# Biaxial strain in the (0001) plane as a route to a target volume per atom in BiSe (P-3m1)

Task: find the biaxial strain in the (0001) plane that gives BiSe (P-3m1) a volume per atom of 28.403 Å³, within 0.020 Å³. The answer comes from LDA calculations done in VASP 6.6.1. The search is limited to the settings 0, +0.5, +1 and +1.5 %, since runs are possible there and nowhere else.

The first setting is 0 %, and it gives 28.230 Å³. The current result is too low, and stretching a crystal usually gives it more volume. The search therefore continues with +1 %, which gives 28.462 Å³. The target is enclosed by the runs at 0 % and +1 %. The next run, at +0.5 %, lies between them and gives 28.347 Å³. Among the available settings, none hits the target. The results for +0.5 % and +1 % bracket 28.403 Å³, and these two settings are neighbours. The better of them is +0.5 %, with 28.347 Å³. By linear interpolation, the target would be reached at roughly +0.74 %.